Find, among 16 crystals with the zinc-blende structure, one with a volume per atom of 12.19 Å³ within 1.00 Å³. Each candidate is calculated in turn with LAK in VASP 6.6.1.

The mean atomic mass of each candidate is already known:

```
candidate  mean atomic mass (u)
CdTe                     120.00
GaN                       41.87
ZnTe                      96.49
CdO                       64.20
ScN                       29.48
SiC                       20.05
HgTe                     164.09
PtSb                     158.42
PdSb                     114.09
AlSb                      74.37
BeTe                      68.31
CdSe                      95.69
TaC                       96.48
SnC                       65.36
SiSn                      73.40
GeC                       42.32
```

Earlier results for crystals with the zinc-blende structure show that a higher mean atomic mass mostly goes with a larger volume per atom. This guides the choice.

1. We start with CdO: 17.20 Å³.
2. Since the value is too high, GaN follows, its mean atomic mass being lower at 41.87 u. It yields 11.86 Å³.

GaN meets the target with 11.86 Å³, after two runs.